At which strain along [1-100] under uniaxial stress does the volume per atom of SrGa2 (P6/mmm) reach 27.2 Å³, within 0.1 Å³? This is determined by calculations with LAK in VASP. No settings other than 0, +1.5, +3 and +4.5 % were considered in the calculations.

The first run, at 0 %, gives 26.6 Å³. The next run used +3 %, which gave 27.2 Å³. This setting was chosen on the side indicated by physics, since stretching a crystal usually gives it more volume and the preceding value was too low. The target 27.2 Å³ is thereby reached within the tolerance, and no further runs were made.